The aim of this part was to find the strain along [1-100] under uniaxial stress at which the density of WSiC2 (R3m) reached 8.63 g/cm³, within 0.01 g/cm³. To answer this, calculations were run with PET-MAD-S 1.6 in UPET 0.3.1. Calculations could be done only for the settings -0.8, 0, +0.8 and +1.6 %, and no values between or beyond these were available.

I started at 0 %, which gave 8.60 g/cm³. At this point the value was too low. From physics, stretching a crystal usually lowers its density. Following this, -0.8 % was run next and gave 8.63 g/cm³. This was within the tolerance of the target, so the search ended.